This search looks for the pressure that brings the change in volume per atom of SrS (rock salt) to -11.67 % within 0.40 %. All runs use PBE in Quantum ESPRESSO. The available settings were limited to 2, 4, 6 and 8 GPa.

A first run is made at 4 GPa and gives -6.83 %. This is too high, and one run does not show which way to go, so a second run is made at 2 GPa. It gives -3.72 %. A straight line through the last two runs reaches the target at about 7.1 GPa. The nearest available setting is 8 GPa, which gives -11.81 %. That result lies close enough to -11.67 %, so no further run is needed.